Among 8 crystals of space group Pbcm, find one with a mean nearest-neighbour distance of 1.68 Å to within 0.02 Å. Each candidate needs its own r2SCAN calculation in the unnamed code.

The mean atomic mass is already known for every candidate. It is listed below.

| candidate | mean atomic mass (u) |
|---|---|
| TaNbN2 | 75.5 |
| Lu3Si5N9O | 44.9 |
| VTlO3 | 60.7 |
| Al3Si5N9O | 20.2 |
| KCSN | 24.3 |
| Y3Si5N9O | 30.5 |
| TlBiO3 | 92.3 |
| ZnSiO3 | 28.3 |

Among crystals of space group Pbcm, a higher mean atomic mass mostly goes with a larger mean nearest-neighbour distance. We use this to choose the next candidate. VTlO3 comes first. Its mean nearest-neighbour distance is 1.91 Å. Too high. The next candidate should have a lower mean atomic mass. We take ZnSiO3 (28.3 u), which gives 1.68 Å. This crystal meets the target of 1.68 Å. The search is complete.